For Mg2SiSnN4 (I-4), we look for the pressure that brings the mean nearest-neighbour distance to 1.8846 Å, allowing a tolerance of 0.0010 Å. Each run is a calculation with PET-OMat-S+D3(BJ) in UPET. It is worth stating the constraint explicitly: the only settings available for runs are 0, 2, 4 and 8 GPa.

Starting at 8 GPa, we find 1.8579 Å. The value so far is too low. Since pressure usually brings the atoms closer together, the next setting should lie on the side this indicates, and so we take 2 GPa, which gives 1.8772 Å.

The straight line through the two most recent results crosses the target close to −0.3 GPa. So we run at 0 GPa, the nearest setting, and get 1.8844 Å. This result is within the tolerance, so the search is finished.

The table below lists every run described above, in the order in which they were made.

| pressure (GPa) | mean nearest-neighbour distance (Å) |
|---|---|
| 8 | 1.8579 |
| 2 | 1.8772 |
| 0 | 1.8844 |